Using LDA in Quantum ESPRESSO 7.5, we calculate the Fermi velocity of 8 crystals of space group R3m, one at a time, until we find one at 9.220 ×10⁵ m/s within 0.100 ×10⁵ m/s. The structures used here come from an earlier relaxation with PBE+D3(BJ). Here is the mean atomic mass of each candidate, known before the search begins.

```
candidate,mean atomic mass (u)
NbSeS,67.98
TaSe2,112.96
HgSiSb2,118.05
TiSeS,52.97
HfPbPN,107.67
ReTeS,115.29
TaS2,81.69
AlAuPCl,72.59
```

We can use what earlier results tell us about crystals of space group R3m. In these, the ones with a higher mean atomic mass mostly also have a higher Fermi velocity, and this steers the search.

The search opens with NbSeS, whose calculated Fermi velocity is 2.319 ×10⁵ m/s. We are too low, which points to a crystal with a higher mean atomic mass. With 118.05 u, HgSiSb2 fits, and it gives 9.189 ×10⁵ m/s. That makes this crystal the one we wanted, and the search is done.